The task is to find, among 16 crystals that contain iodine, a crystal whose band gap is 2.5 eV to within 0.2 eV. Candidates are computed one by one with PW91 in GPAW. Before these calculations, the structures were relaxed using PBEsol, which is not the method used for the values here.

As a guide, the following table lists the mean atomic mass of each candidate, which is known beforehand.

| candidate | structure | mean atomic mass (u) |
|---|---|---|
| Ba4I2BrClF4 | I4mm | 82.9 |
| Cs2GeSnI4Br2 | Pmmm | 112.5 |
| ZnCdAsI | R3m | 94.9 |
| Li2HIO | Pnma | 31.6 |
| AuTe2I | Pmma | 144.8 |
| HgTe2I | Pmma | 145.7 |
| MgZnCd2As2I2 | Pm | 89.8 |
| Cs2TeI6 | Fm-3m | 128.3 |
| CsPbIBr2 | P4/mmm | 125.4 |
| Cs2LiSbI6 | Fm-3m | 115.6 |
| TlPbI2Cl | P4/mmm | 140.2 |
| Sc2BiIO4 | P4/mmm | 61.2 |
| CsGeI2Br | Pmmm | 107.8 |
| Ba2IBrF2 | P4mm | 86.6 |
| NaMgHI2 | P2/m | 60.4 |
| Li2CuI3 | P-3m1 | 76.4 |

Among crystals that contain iodine, a higher mean atomic mass has mostly gone together with a smaller band gap in earlier results, and we use this to choose.

For the first candidate, AuTe2I, the calculation gives 0.0 eV.

The result lies below the target. We therefore move to MgZnCd2As2I2, with a lower mean atomic mass of 89.8 u, and obtain 0.0 eV.

That is too low, so next we take a crystal with a lower mean atomic mass: Li2HIO, whose mean atomic mass is 31.6 u. It gives 4.5 eV.

From a straight line through the last two results, the target should lie at a mean atomic mass of about 57.5 u. Among the remaining crystals, NaMgHI2 is closest with 60.4 u. Its result is 2.4 eV.

That matches 2.5 eV within the tolerance, so this crystal is the one sought, found after four runs.